## Required share of Se replaced by Te for a given density of states near the Fermi level of Ta2W2Se5S3 (P3m1)

I want to know at what share of Se replaced by Te the density of states near the Fermi level of Ta2W2Se5S3 (P3m1) comes to 0.522 states/eV per atom, within 0.008 states/eV per atom, and I determine this from rVV10 calculations run in the unnamed code. My runs are limited to 0, 20, 60, 80 and 100 %.

The first run, at 80 %, gives 0.503 states/eV per atom.

This is below the target, but one run alone does not show the trend. The second run, at 100 %, gives 0.527 states/eV per atom. This is close enough to the target of 0.522 states/eV per atom, and the search ends after two runs.